## Selecting among crystals of space group R-3m that contain sulfur by transverse speed of sound

There are 12 crystals of space group R-3m that contain sulfur to choose from. The aim is a transverse speed of sound of 2.35 km/s, within 0.03 km/s. Candidates are calculated one after the other with PET-OMAD-S in UPET 0.3.1. We know the mean atomic mass of each candidate in advance. The table shows these values.

| candidate | mean atomic mass (u) |
|---|---|
| RbLuS2 | 81 |
| Bi4S3 | 133 |
| KLaS2 | 61 |
| NaLuS2 | 66 |
| RbScS2 | 49 |
| KLuS2 | 70 |
| Pb8TeSeS6 | 129 |
| Sn4TeS3 | 87 |
| CsLuS2 | 93 |
| TlBiS2 | 119 |
| Ta2CS | 101 |
| CsBiS2 | 102 |

We use a rule from earlier results for crystals of space group R-3m that contain sulfur. In these crystals, the transverse speed of sound mostly falls as the mean atomic mass rises. So a higher mean atomic mass points to a lower transverse speed of sound.

The first candidate is Pb8TeSeS6. Its transverse speed of sound comes out at 1.79 km/s. The value is too low. We therefore choose a crystal with a lower mean atomic mass. That crystal is CsLuS2, with 93 u. It gives 1.89 km/s. The result is too low. The search moves to a lower mean atomic mass. The next candidate is KLaS2, at 61 u. It yields 2.33 km/s. The value meets the target of 2.35 km/s. The search ends with this crystal.